### Strain along [010] under uniaxial stress as a means of setting the band gap of LaCuS2 (P2_1/c)

The question taken up next concerns LaCuS2 (P2_1/c): which strain along [010] under uniaxial stress gives it a band gap of 1.154 eV, to within 0.007 eV? It is settled by calculations with PBEsol in GPAW 26.7.0. Calculations are available at -2, -1, 0, +1 and +2 % and at no other settings.

We begin at −1 %, where the calculation yields 1.228 eV. With only one value, and that one above the target, the direction of the next step is not yet known. A run at +1 % is therefore added, giving 1.155 eV. With this result inside the tolerance, the search stops here, having taken two runs.